Finding the biaxial strain in the (0001) plane at which BiBr3 (P6_322) has a given minimum direct gap

We want the minimum direct gap of BiBr3 (P6_322) to be 3.63 eV, within 0.01 eV. The question is which biaxial strain in the (0001) plane gives this. Calculations with GLLB-SC in GPAW 26.7.0 answer it. The crystal structures were relaxed beforehand with r2SCAN+D3(BJ). Only the following settings can be computed: -4.5, -3, -1.5 and 0 %.

We start at 0 %. The result is 3.68 eV.

Since the first run sits at the end of the range and gives a value that is too high, only one direction is open. We try −1.5 %. This gives 3.63 eV. This value is close enough to the target of 3.63 eV. The search stops here.